Determination of the biaxial strain in the (001) plane at which Al2SbAs (P-4m2) attains a given minimum direct gap

Calculations with PBE in PySCF are used to determine the biaxial strain in the (001) plane at which the minimum direct gap of Al2SbAs (P-4m2) equals 0.772 eV, within 0.003 eV. The settings at which a calculation may be performed are restricted to -2, -1, 0, +1 and +2 %.

The search is begun at 0 %, where 0.778 eV is found.

As the result lies too high and one run gives no direction, a second calculation is carried out at +2 %. It yields 0.690 eV.

Since the target falls between the values obtained at 0 % and +2 %, an intermediate setting, +1 %, is chosen. The result is 0.770 eV.

This value is accepted, as it lies within the tolerance of the target.